Tuning the mean nearest-neighbour distance of CrCl3 (single layer) by share of Cl replaced by I

At which share of Cl replaced by I the mean nearest-neighbour distance of CrCl3 (single layer) reaches 2.3650 Å, within 0.0200 Å, is determined below by a series of MACE-MPA-0 calculations in MACE. The available runs are restricted to the settings 0, 16.7, 66.7, 83.3 and 100 %.

At 100 %, the first run yields 2.7357 Å. Because the initial run was made at the extreme setting and its value was too high, the search could continue in one direction only. At 66.7 % the value is 2.5647 Å. A straight line through the last two runs reaches the target at about 28 %. The nearest available setting is 16.7 %, which gives 2.4233 Å. Since the last step did not go far enough, the setting is advanced to 0 %, which yields 2.3764 Å. This meets the target within the tolerance, and the search is concluded.